At which biaxial strain in the (0001) plane does the in-plane stress of Cd6TeSe2S3 (P3m1) reach -0.6 GPa, within 0.1 GPa? I answer this with PBE calculations in VASP 6.6.1. My calculations cover -1.5, -0.75, +0.75 and +1.5 % and nothing else.

I start at +0.75 %, which gives 0.6 GPa. Because more stretching needs more tensile stress and the current value is too high, the next setting to try is -0.75 %. It gives -0.6 GPa. This falls within the tolerance, so I ended the search.